# Search among crystals of space group P-3m1 that contain platinum for a target elastic constant C11

Among 11 crystals of space group P-3m1 that contain platinum, one with an elastic constant C11 of 314.5 GPa within 6.0 GPa is sought. SevenNet-0 calculations in SevenNet treat one candidate at a time.

The following values of volume per atom come from earlier calculations on the candidates.

```
candidate	volume per atom (Å³)
Li2PtC2	14.3
Rb2PtC2	26.8
PdPtSe2	19.1
Cu3Pt2	15.5
K2PtC2	24.6
Co2PtSi6	14.0
CdPtSe2	26.9
Ni2PtSi6	14.2
Na2PtC2	18.8
ZnPtSe2	19.3
Fe2Ni9Pt	11.3
```

Earlier results for crystals of space group P-3m1 that contain platinum show that those with a larger volume per atom mostly have a lower elastic constant C11. This trend guides the choice of candidates, and it applies only to crystals of space group P-3m1 that contain platinum. Starting with K2PtC2, the calculated elastic constant C11 is 32.6 GPa. Below target, so a smaller volume per atom is needed. Fe2Ni9Pt, at 11.3 Å³, gives 314.3 GPa. The search stops here, since this crystal meets the target. Total: two runs.